Tuning the maximum zone-centre phonon frequency without LO shift of TiPdGe (half-Heusler) by pressure

To see at which pressure TiPdGe (half-Heusler) attains a maximum zone-centre phonon frequency without LO shift of 302.61 cm⁻¹, within 3.00 cm⁻¹, we run a sequence of calculations with PBEsol in Quantum ESPRESSO. The calculations are limited to a fixed set of settings, namely 0, 5, 10 and 20 GPa, and no values in between are available.

We begin at 0 GPa and obtain 250.07 cm⁻¹. The first run used a setting at one end of the available range, and its value came out too low. Only settings on one side remain, so the next run uses 5 GPa. It gives 265.61 cm⁻¹. If we draw a straight line through the last two points, it meets the target near 16.9 GPa. We take 20 GPa, the closest setting we have, and obtain 303.66 cm⁻¹. That lies within the tolerance of the target, so the search ends here.